**Which strain along [010] under uniaxial stress gives Ta3CN2 (Amm2) the wanted density**

The aim is to find the strain along [010] under uniaxial stress at which Ta3CN2 (Amm2) has a density of 13.87 g/cm³, to within 0.01 g/cm³. Calculations use PBE in CP2K. The setting can take the values 0, +0.75, +1.5 and +2.25 %, and runs at intermediate settings are not possible.

At +1.5 %, the first result is 13.77 g/cm³.

The current result is too low, and stretching a crystal usually lowers its density. The search accordingly continues with 0 % and obtains 13.88 g/cm³. This is within the tolerance, so the search stops here.